Which of 9 crystals of four elements has a net spin moment per atom of 0.796 μB, within 0.030 μB? This was determined by calculating the net spin moment per atom of one candidate at a time in VASP with PBEsol+U. Values of mean nearest-neighbour distance known from earlier calculations are listed below for each candidate:

```
candidate	structure	mean nearest-neighbour distance (Å)
HfVSn2O8	Immm	2.00
MgCr4CdSe8	F-43m	2.56
MgMnTeSe	Pmm2	2.63
Ba2FePbO6	Fm-3m	2.15
LuTiAl2O6	P4/mmm	1.96
LiCrAsCl	P3m1	2.58
SrEuMg4Sb4	P2/m	2.95
LiCrAsI	P3m1	2.69
CaY2CrO6	R-3	2.03
```

For crystals of four elements, earlier results show that a larger mean nearest-neighbour distance mostly goes with a larger net spin moment per atom. This was used to guide the choice. Starting with LuTiAl2O6, a value of 0.100 μB is found. Too low a value is obtained, so the search moves to a larger mean nearest-neighbour distance. LiCrAsCl, at 2.58 Å, gives 0.799 μB. This is therefore the crystal that was being looked for, with the target of 0.796 μB met within tolerance.